The pressure required for the density of InBiSb2Te6 (R3m) to reach 7.15 g/cm³, within a tolerance of 0.02 g/cm³, is located by a series of PBE+D3(BJ) runs in the unnamed code. The search was confined to the discrete settings 0, 0.5, 1 and 2 GPa.

The search is started at 0 GPa, where 6.99 g/cm³ is obtained. 1 GPa was tried next, because the value so far was too low and pressure raises the density. It gave 7.16 g/cm³. The result falls within the tolerance, and the search was terminated at this point.